Problem: find one of 11 crystals of three elements with a maximum zone-centre phonon frequency without LO shift of 625 cm⁻¹, allowing 30 cm⁻¹. Calculations use PBEsol in the unnamed plane-wave code, one candidate at a time.

The candidates and their known mean atomic masses:

\begin{tabular}{lrr}
\hline
candidate & structure & mean atomic mass (u) \\
\hline
Cd3TeS2 & P3m1 & 88 \\
Sc4AlN5 & R-3m & 28 \\
HfRu2Si2 & I4/mmm & 87 \\
ZrCuN2 & P3m1 & 46 \\
Al2CoW & P4/mmm & 74 \\
CuPN2 & I-42d & 31 \\
MgTiO3 & C2/m & 24 \\
PtRu2W & Heusler & 145 \\
NiAu2Sn & P4/mmm & 143 \\
Ge2SnN4 & Imma & 46 \\
LiNbO3 & P2\_1/c & 30 \\
\hline
\end{tabular}

Earlier results for crystals of three elements show that those with a higher mean atomic mass mostly have a lower maximum zone-centre phonon frequency without LO shift. This guides the choice of the next candidate.

A first calculation, for PtRu2W, yields a maximum zone-centre phonon frequency without LO shift of 183 cm⁻¹. The result is below target, so a lower mean atomic mass is called for. Al2CoW has 74 u and comes out at 376 cm⁻¹. The result falls short of the target. We therefore choose CuPN2, whose mean atomic mass is lower (31 u), and obtain 976 cm⁻¹. The result exceeds the target. We therefore choose ZrCuN2, whose mean atomic mass is higher (46 u), and obtain 633 cm⁻¹. The condition is satisfied, and the search is complete after four runs.